Which of 12 crystals of space group Pmmm that contain oxygen reaches a volume per atom of 12.9 Å³, within 0.1 Å³? We compute candidates one by one using PBEsol in the unnamed code. For guidance we list the known mean atomic mass of each candidate:

| candidate | mean atomic mass (u) |
|---|---|
| Ba2YCu3O7 | 51.25 |
| HfV3O8 | 38.28 |
| Ba2ScCu3O7 | 47.87 |
| MgZnCd2O4 | 47.31 |
| BaSrZrTiO6 | 46.00 |
| HfTa3O8 | 70.78 |
| HfNb3O8 | 48.77 |
| TiSnO4 | 38.43 |
| Zr3HfO8 | 48.35 |
| TiGe3O8 | 32.81 |
| SiGe3O8 | 31.16 |
| Ba2SmCu3O7 | 55.97 |

Earlier results for crystals of space group Pmmm that contain oxygen show that those with a higher mean atomic mass mostly have a larger volume per atom. This guides the choice of candidates.

Starting candidate Ba2SmCu3O7. Result: 13.1 Å³. The result lies above the target. Next is Ba2YCu3O7, whose mean atomic mass is lower (51.25 u), and it yields 12.9 Å³. That settles it. This crystal is the one sought, found after two runs.